## Screening films with (11-20) faces that contain antimony for a target ionisation energy

The search looks among 13 films with (11-20) faces that contain antimony for one with an ionisation energy of 4.69 eV, to within 0.02 eV. Candidates are calculated one after the other with PBE in Quantum ESPRESSO.

Earlier calculations give the band gap of each candidate, as listed below.

```
candidate,crystal structure,film,band gap (eV)
Al2Ga3Sb5(11-20),R3m,4.4 Å,1.1
Al4GaSb5(11-20),R3m,4.4 Å,1.4
Ga3B2SbAs4(11-20),R3m,7.7 Å,0.8
Al2Ga2BiSb2As(11-20),–,"9 Å, As at the surface",0.7
In5SbAsP3(11-20),R3m,4.3 Å,1.6
Al3Ga2SbAs4(11-20),R3m,6.2 Å,0.3
Al5Ga5Sb4As6(11-20),–,"10 Å, Sb at the surface",0.4
GaAlSb2(11-20),R3m,8.8 Å,0.7
AlGaSbAs(11-20),P3m1,4.2 Å,1.6
AlGaIn2Sb4(11-20),R3m,11.4 Å,0.6
SrCd2Sb2(11-20),P-3m1,7.2 Å,0.4
NaSbSeS(11-20),R3m,6.1 Å,0.7
Ga4SbAsP2(11-20),–,"8 Å, As at the surface",1.2
```

The choice is guided by a trend seen in earlier results for films with (11-20) faces that contain antimony: those with a larger band gap mostly show a higher ionisation energy. The search starts with In5SbAsP3(11-20), whose ionisation energy comes out as 5.20 eV. The result is above the target. The next candidate, Ga3B2SbAs4(11-20), has a smaller band gap of 0.8 eV and gives 4.92 eV. Since the value is too high, the search turns to a smaller band gap, choosing AlGaIn2Sb4(11-20) (0.6 eV). It gives 4.60 eV. The result is below the target. The next candidate, GaAlSb2(11-20), has a larger band gap of 0.7 eV and gives 4.70 eV. Since the value is within the tolerance, this crystal is the answer, and no further crystals need to be checked.